# Pressure required for a given volume per atom of Zn2Al3InO8 (R-3m)

Calculations with r2SCAN in GPAW 26.7.0 were used to establish at which pressure the volume per atom of Zn2Al3InO8 (R-3m) comes to 10.04 Å³, with a tolerance of 0.03 Å³. The runs are restricted to the settings 0, 4, 8 and 12 GPa.

The first setting tested was 0 GPa, giving 10.26 Å³. As the result is too high and pressure lowers the volume per atom, the search was moved accordingly. With 8 GPa, 9.86 Å³ was obtained. A straight line through the last two runs reaches the target at about 4.4 GPa. The nearest available setting, 4 GPa, gave 10.05 Å³. The required value of 10.04 Å³ is reproduced within the tolerance. No further settings were tried.